Among 12 crystals that contain nickel, the aim is to find one whose density of states near the Fermi level equals 0.78 states/eV per atom to within 0.04 states/eV per atom. Candidates are calculated one after another with WC in SIESTA 5.4.2. All calculations start from structures relaxed beforehand with PBEsol. For all candidates, the mean atomic mass is already available, as listed below.

| candidate | structure | mean atomic mass (u) |
|---|---|---|
| Ni3Pd | Pmmm | 70.6 |
| CoNi2Cu | Pmm2 | 60.0 |
| La2NiSnO6 | P4/mmm | 55.1 |
| MnNi6Pt | Fm-3m | 75.3 |
| HfTi2NiSi4 | P4/mmm | 55.7 |
| Ni3Pt | Cu3Au type | 92.8 |
| Ni3Pd4 | R-3m | 86.0 |
| FeNi2 | I4/mmm | 57.7 |
| FeCoNi | I4mm | 57.8 |
| FeNi | R-3m | 57.3 |
| CoNi6Pt | R-3m | 75.8 |
| NiB | NiAs type | 34.8 |

Within crystals that contain nickel, earlier results link a higher mean atomic mass to a higher density of states near the Fermi level in most cases. The candidates are chosen accordingly. For FeCoNi, the first candidate, the calculation gives 1.08 states/eV per atom. This result is too high, so the next candidate has a lower mean atomic mass: La2NiSnO6, with 55.1 u. It gives 0.15 states/eV per atom. To raise the value, the next candidate is FeNi2, with a higher mean atomic mass of 57.7 u. Its result is 0.77 states/eV per atom. This is the crystal that was looked for, and the search ends.